Which of 8 crystals that contain germanium has an effective hole mass of 6.623 mₑ (tolerance 0.300 mₑ)? Candidates are evaluated sequentially with PBEsol in VASP 6.6.1.

Earlier calculations give the minimum direct gap of each candidate:

```
candidate	minimum direct gap (eV)
Sr6GeCO2 (Imm2)	0.742
MgGeP2 (I-42d)	1.292
ZrGe2SnO8 (P2/m)	1.251
Si3Ge3N8 (P31c)	3.605
Si2GeO6 (C2/c)	3.776
Ba3GeO4 (Pm-3m)	1.538
Ca2GeO4 (P2_1/c)	3.968
Mg4GeBr4 (P-43m)	0.620
```

Among crystals that contain germanium, previous calculations indicate that those with a larger minimum direct gap mostly have a larger effective hole mass, which is used to select the next candidate. Starting with MgGeP2, the effective hole mass is 0.267 mₑ. The last value lies below the target. Moving to a larger minimum direct gap, Ca2GeO4 (3.968 eV) is calculated, and 6.957 mₑ is obtained. A straight line through the last two results places the target at a minimum direct gap of about 3.834 eV. The closest remaining candidate is Si2GeO6 (3.776 eV), which gives 2.287 mₑ. Over three runs, the search yields no match. A minimum direct gap between 3.776 eV and 3.968 eV is indicated for the sought crystal by the data obtained and by the search rule. Among the untried candidates, none lies within these bounds. Ca2GeO4 gives the closest result, 6.957 mₑ.